The volume per atom of SrCaCo2O5 (Pmmm) should come to 11.267 Å³, within 0.020 Å³. Calculations in Quantum ESPRESSO with PBEsol show at which biaxial strain in the (001) plane this happens. Runs are possible only at -2.4, -1.6, -0.8 and 0 %.

The first try uses −0.8 % and yields 11.397 Å³. With the value too high, the search turns to −1.6 %, because stretching a crystal usually gives it more volume. The run gives 11.277 Å³. This meets the target of 11.267 Å³ within the tolerance, and the search stops.